The task is to identify which of 10 crystals that contain niobium has a transverse speed of sound of 2.82 km/s within 0.08 km/s. Candidates are calculated one after another with MACE-MPA-0, using MACE 0.3.16.

The following table gives the known mean atomic mass of each candidate.

| candidate | structure | mean atomic mass (u) |
|---|---|---|
| NbSiN2 | P3m1 | 37.3 |
| SrNbRu2Si2 | P4mm | 73.1 |
| Hf3NbN4 | Pmmm | 85.6 |
| ZrHfTiNbO8 | Pm | 44.9 |
| Ti3NbC4 | Pm-3m | 35.6 |
| Nb3WC2N2 | Pm | 64.3 |
| NbAlO4 | P2_1/c | 30.6 |
| TaNb2Re | P2/m | 138.2 |
| NbVSiC | R3m | 46.0 |
| Nb2WMo2 | I4/mmm | 112.3 |

Among crystals that contain niobium, earlier results indicate that the transverse speed of sound is mostly lower where the mean atomic mass is higher. This trend was used in selecting candidates. The search is started with Hf3NbN4, which gives 3.05 km/s. As the value exceeds the target, a candidate with a higher mean atomic mass is chosen, namely Nb2WMo2 (112.3 u), which yields 2.78 km/s. This is within the tolerance of the target, 2.82 km/s, and this crystal is therefore identified as the one sought. The search ended after two runs.